Screening crystals that contain cobalt by maximum zone-centre phonon frequency without LO shift

There are 11 crystals that contain cobalt to choose from. We want one whose maximum zone-centre phonon frequency without LO shift is 244.73 cm⁻¹, within 9.00 cm⁻¹, and we calculate one candidate at a time with PBEsol in VASP 6.6.1. Earlier calculations give the volume per atom of each candidate. The table below lists these values.

| candidate | volume per atom (Å³) |
|---|---|
| CoPdPtRu (Pmmm) | 13.415 |
| LiCoTe2 (R-3m) | 20.590 |
| TiInFeCo (F-43m) | 13.299 |
| CoGe (P2_13) | 11.917 |
| CoAg (NiAs type) | 13.760 |
| BeFeCoSi (F-43m) | 9.393 |
| FeCoNi (I4mm) | 10.646 |
| Co2IrMo (P4/mmm) | 12.268 |
| CoPdSn4 (P4/mmm) | 20.625 |
| CoIrSi2 (P4/mmm) | 11.756 |
| NbCoRu2 (P4/mmm) | 13.397 |

Earlier results for crystals that contain cobalt show that those with a larger volume per atom mostly have a lower maximum zone-centre phonon frequency without LO shift. We use this to guide the choice.

Our first calculation is for CoPdPtRu. The maximum zone-centre phonon frequency without LO shift is 234.45 cm⁻¹. Too low. To bring the value up, we move to a smaller volume per atom. The next candidate is TiInFeCo with 13.299 Å³, and it gives 250.48 cm⁻¹. That is close enough to 244.73 cm⁻¹, and the search ends with this crystal.